At which share of As replaced by Sb does the lattice parameter b of GaB5As6 (Cm) reach 3.726 Å, within 0.020 Å? We answer this with r2SCAN calculations in the unnamed plane-wave code. The settings available for the runs are 0, 33.3, 50, 83.3 and 100 %, and no others.

First setting: 100 %. Result: 3.786 Å.

The value from the first run, made at the extreme setting, is too high. With only one direction left, we take 83.3 % next. The result is 3.730 Å.

That is within the tolerance, and the search ends after two runs.